**Which of the crystals that contain sulfur has the desired density?**

Among 11 crystals that contain sulfur, I looked for one with a density of 5.4 g/cm³ (within 0.2 g/cm³), calculating candidates one by one with PBE in VASP. Below, the candidates are listed with their mean atomic mass, known in advance.

```
candidate  structure  mean atomic mass (u)
RuS2           Pn-3m                  55.1
ZnAg2S2        P-6m2                  69.0
BeS         P4_12_12                  20.5
SbP3S4         P-43m                  42.9
Hf7S           P-6m2                 160.2
Zr3S2         P4/mbm                  67.6
Sn4SeS3           Cm                  81.2
InC3S          Pm-3m                  36.6
MgS             Amm2                  28.2
In2SiS          P3m1                  72.4
BeS2          I4/mmm                  24.4
```

The choice of the next candidate is guided by earlier results for crystals that contain sulfur, in which a higher mean atomic mass mostly coincided with a higher density.

For the first candidate, BeS2, the density comes out as 2.5 g/cm³. The value is too low. Moving to a higher mean atomic mass, the next candidate was Zr3S2, with 67.6 u, and it gave 6.3 g/cm³. Draw a straight line through the last two points. It reaches the target at a mean atomic mass of roughly 57.4 u. RuS2, at 55.1 u, is the closest match left. It gives 4.3 g/cm³. After three runs, the search has not found a suitable crystal. The results and the guiding rule place the wanted mean atomic mass between 55.1 u and 67.6 u, yet no candidate left to try lies in that interval. The nearest value came from Zr3S2, with 6.3 g/cm³.